Task: find the biaxial strain in the (0001) plane at which the band gap of Cd4TeSe2S (P3m1) reaches 0.540 eV, within 0.010 eV. Calculations with HSE06 in PySCF 2.15.1 answer this. Before these calculations, all structures had been relaxed with PBEsol. At -2, -1, 0, +1 and +2 % a run is possible, and at no other setting.

A first calculation at 0 % returns 0.661 eV. Too high so far. With a single point the direction is unknown, so −1 % is tried next, giving 0.583 eV. Drawing a straight line through the last two results puts the target at about −1.6 %. The run at −2 %, the nearest setting, gives 0.508 eV. The search ends without a match. Between the neighbouring settings −2 % and −1 % the target of 0.540 eV is crossed, yet both results miss the tolerance. −2 % comes closest, at 0.508 eV. Linear interpolation puts the target near −1.6 %.